Adjustment of the volume per atom of WMo3Se6S2 (Cm) by variation of the biaxial strain in the (100) plane

This page records a search for the biaxial strain in the (100) plane that gives WMo3Se6S2 (Cm) a volume per atom of 19.4 Å³, within 0.1 Å³. All runs were made with r2SCAN+D3(BJ) in the unnamed code. Only the settings -4.5, -3, -1.5 and 0 % can be used for the runs.

The search is started at 0 %, where 19.9 Å³ results.

Because stretching a crystal usually gives it more volume, a value that is too high indicates on which side the next setting should lie. The setting -1.5 % was taken and yielded 19.4 Å³. This result is accepted, as it falls within the tolerance of the target. The search required two runs.